Calculations with MS2 in VASP 6.6.1 are used to find which of 12 crystals that contain molybdenum has a Fermi velocity of 3.638 ×10⁵ m/s to within 0.200 ×10⁵ m/s, treating one candidate at a time.

Values of the mean nearest-neighbour distance from earlier calculations are available for all candidates and are collected below.

```
candidate,structure,mean nearest-neighbour distance (Å)
Ir3Mo,Cu3Au type,2.7192
TaMo,P4/nmm,2.7523
MoGe2,I4/mmm,2.6572
TiRu2Mo,P4/mmm,2.6244
TaMo,CsCl type,2.7741
TaW2Mo,P4/mmm,2.7465
CoMoSi,half-Heusler,2.3829
MoC,WC type,2.1914
ZrMoN2,P4/mmm,2.2193
NbRu2Mo,P4/mmm,2.7002
NbMo,Cmmm,2.7751
NbMo,CsCl type,2.7888
```

Earlier results show a trend for crystals that contain molybdenum: those with a larger mean nearest-neighbour distance mostly have a higher Fermi velocity. Candidates are chosen with this in mind.

For TaMo (P4/nmm), the first candidate, the result is 7.042 ×10⁵ m/s.

To bring the result down, a candidate with a smaller mean nearest-neighbour distance is needed. The next calculation is for CoMoSi, with a mean nearest-neighbour distance of 2.3829 Å, and gives 2.105 ×10⁵ m/s.

To bring the result up, a candidate with a larger mean nearest-neighbour distance is needed. The next calculation is for TiRu2Mo, with a mean nearest-neighbour distance of 2.6244 Å, and gives 4.632 ×10⁵ m/s.

After three runs, the search ends without a crystal at the target of 3.638 ×10⁵ m/s. The results obtained and the search rule place the expected mean nearest-neighbour distance between 2.3829 Å and 2.6244 Å, but no candidate that remains untested lies in that range. The nearest value was recorded for TiRu2Mo, at 4.632 ×10⁵ m/s.